Our goal here: a mean nearest-neighbour distance of 1.947 Å for ScNbO4 (P2/c), within 0.001 Å, by choosing the right biaxial strain in the (001) plane. All runs are done with PET-OMAD-S in UPET. Calculations are limited to this set: -2, -1, 0, +1 and +2 %.

The first run, at 0 %, gives 1.942 Å. We know that stretching a crystal usually moves its atoms apart. With the current value too low, that points towards +2 %, and the run there gives 1.947 Å. This is within the tolerance of the target, so the search stops here.